**Locating the biaxial strain in the (010) plane that gives GaAlN2 (Cm) a chosen strain normal to the plane**

For GaAlN2 (Cm), the question is which biaxial strain in the (010) plane gives a strain normal to the plane of -0.80 %, to within 0.10 %. It is answered with PBE calculations in VASP 6.6.1. No settings other than -2, -1, +1 and +2 % are available for calculation.

The first run, at -1 %, gives 0.62 %. +2 % is chosen next because the value is too high and a crystal that is stretched in a plane usually gets thinner across it. It gives -1.05 %.

The results at -1 % and +2 % lie either side of the target, so +1 % comes next. It returns -0.56 %. Neither +1 % nor +2 %, adjacent among the available settings, lands within the tolerance of the target value, though -0.80 % lies between their results. Closest: +1 %, giving -0.56 %. Interpolating linearly gives roughly +1.5 %.